## Determination of the biaxial strain in the (001) plane at which GePb5O8 (P-1) attains a prescribed minimum direct gap

The following question is considered: at which biaxial strain in the (001) plane is a minimum direct gap of 2.275 eV obtained for GePb5O8 (P-1), within 0.010 eV? It is answered by calculations with rev-vdW-DF2 in VASP. The settings open to calculation are restricted to -2, -1, 0, +1 and +2 %.

The starting point is 0 %, for which 2.192 eV is found. This value is too low. Since a single run does not show in which direction to proceed, a second run is made at +1 %. It gives 2.121 eV. A linear estimate from the last two runs places the target at about -1.2 %. The run is therefore made at -1 %, the nearest available setting, and yields 2.253 eV. The direction of the last step was correct, but its size was too small. At -2 %, further along, 2.313 eV is obtained. Although the results for the neighbouring settings -2 % and -1 % lie on either side of the target of 2.275 eV, both fall outside the tolerance. The best available result is therefore that for -1 %, namely 2.253 eV. If the result is assumed to vary linearly between -2 % and -1 %, the target corresponds to about -1.4 %.